**Screening of crystals that contain copper by Fermi velocity**

The task is to find which of 12 crystals that contain copper has a Fermi velocity of 3.284 ×10⁵ m/s, within 0.400 ×10⁵ m/s. The Fermi velocity is calculated for one candidate at a time with LDA in SIESTA. The crystal structures were relaxed beforehand with PBE+D3(BJ). The mean atomic mass is already known for every candidate and is listed below.

```
candidate        mean atomic mass (u)
Al2Cu (I4/mmm)                  39.17
CuSn2 (I4/mmm)                 100.32
CuBi2 (I4/mmm)                 160.50
Cu2TeSe (Pmm2)                  83.42
InCuO2 (P4mm)                   52.59
AlCuO2 (P4/mmm)                 30.63
In2Cu (I4/mmm)                  97.73
ScCuAsCl (R3m)                  54.72
MgCuO2 (Amm2)                   29.96
Cu2TeS (P4mm)                   71.69
CuScO2 (P4/mmm)                 35.12
GaCuO2 (P4mm)                   41.32
```

The choice is guided by a trend seen in earlier results for crystals that contain copper: where the mean atomic mass is higher, the Fermi velocity is mostly higher as well.

The search began with In2Cu. Its Fermi velocity came out as 12.567 ×10⁵ m/s. The result exceeds the target. The next candidate is therefore MgCuO2, whose mean atomic mass is lower at 29.96 u. Its result was 3.393 ×10⁵ m/s. The result matches the target of 3.284 ×10⁵ m/s, so this is the crystal that was looked for. The search took two runs.